At which pressure does the lattice parameter a of LaGa2Ni (Cmmm) come to 4.20 Å, within 0.01 Å? I tried to answer this with PET-OMAD-S calculations in UPET. I could only run the calculations at 0, 3, 6 and 12 GPa, so the answer has to come from those settings.

At 0 GPa, the result is 4.24 Å.

So far the value was too high. It is well established that pressure usually shortens the lattice parameters, so the next setting to try was 6 GPa, and it gave 4.16 Å.

Drawing a straight line through the last two results, I expect the target near 3.0 GPa. I ran the closest available setting, 3 GPa, and got 4.20 Å.

This is within the tolerance, so the search is over.